For Al4Cu15 (P4/mmm), the biaxial strain in the (001) plane giving a volume per atom of 12.22 Å³ within 0.01 Å³ is searched for, using r2SCAN as implemented in the unnamed plane-wave code. The settings considered here are restricted to -3, -2, -1 and 0 %.

At 0 %, a value of 12.31 Å³ is obtained. It is known that stretching a crystal usually gives it more volume. With the current value too high, the calculation was therefore repeated at -1 %, which yielded 12.22 Å³. The result is therefore sufficiently close to the target of 12.22 Å³, and no further runs were needed.